Target: a volume per atom of 9.44 Å³ for Si2GeSnO8 (Cmmm), within 0.02 Å³. The setting varied is biaxial strain in the (001) plane, and the volume per atom is calculated with MACE-MPA-0 using MACE 0.3.16. Only the following settings can be checked: -1.6, -0.8, 0, +0.8 and +1.6 %.

First, at 0 %: 9.54 Å³. Current result: too high. It is known that stretching a crystal usually gives it more volume. That points to -1.6 %, which gives 9.33 Å³. Drawing a straight line through the last two results puts the target near -0.76 %. At -0.8 %, the nearest setting available, the result is 9.44 Å³. The result meets the target (9.44 Å³) within tolerance. Search complete.

The table below gives every run from this memo, in order of execution.

```
strain (%)  volume per atom (Å³)
0                           9.54
-1.6                        9.33
-0.8                        9.44
```